Thickness of a film with (10-10) faces required for a target mean nearest-neighbour distance in BaCa2F6 (P-3m1)

This search finds the thickness of a film with (10-10) faces for which BaCa2F6 (P-3m1) reaches a mean nearest-neighbour distance of 2.28 Å, with a tolerance of 0.01 Å. Runs use SevenNet-l3i5 in SevenNet 0.13.0. Permitted settings for the runs are 3.5, 7, 10.5 and 14 Å. Intermediate values are not available.

Starting at 3.5 Å gives 2.26 Å. The opening run at the end of the available range fell short of the target. With one side excluded, 10.5 Å is tried next. It gives 2.32 Å. The runs at 3.5 Å and 10.5 Å bracket the target. At 7 Å, between them, the result is 2.28 Å. The result lies within the tolerance, and no further runs are needed.